### Which of the aluminium-doped crystals that contain oxygen has the wanted substitution energy

Among 9 aluminium-doped crystals that contain oxygen, which has a substitution energy of -3.22 eV? We accept a deviation of 0.20 eV. The substitution energy comes from PBE calculations in Quantum ESPRESSO, one candidate at a time.

Earlier calculations give the change in volume per atom of each candidate:

| candidate | crystal structure | defect | change in volume (%) |
|---|---|---|---|
| Zn3CdO4 | R3m | Al-doped, cell of 32 atoms | -0.52 |
| LaZnPO | P4/nmm | Al-doped, −2.4% biaxial strain in the (001) plane, cell of 32 atoms | -0.53 |
| RhO2 | P4_2/mnm | Al-doped, cell of 24 atoms | -1.68 |
| Si3GeO8 | Cmmm | Al-doped, cell of 24 atoms | 1.83 |
| SiO2 | I-42d | Al-doped, +1% biaxial strain in the (001) plane, cell of 24 atoms | 3.18 |
| Si2GeO6 | C2 | Al-doped, cell of 36 atoms | 2.16 |
| GeSnO4 | P2/c | Al-doped, cell of 24 atoms | 0.03 |
| Ir3WO8 | Immm | Al-doped, cell of 24 atoms | -1.68 |
| ZnCdO2 | P3m1 | Al-doped, cell of 32 atoms | -0.47 |

In aluminium-doped crystals that contain oxygen, a larger change in volume per atom tends to come with a higher substitution energy. Earlier results show this, and it steers the next pick.

The first calculation, for Al-doped SiO2, gives a substitution energy of 2.41 eV.

Since the value is too high, the next candidate has a smaller change in volume per atom. That is Al-doped Zn3CdO4, with -0.52 %. Its result is -3.20 eV.

This is the crystal we looked for.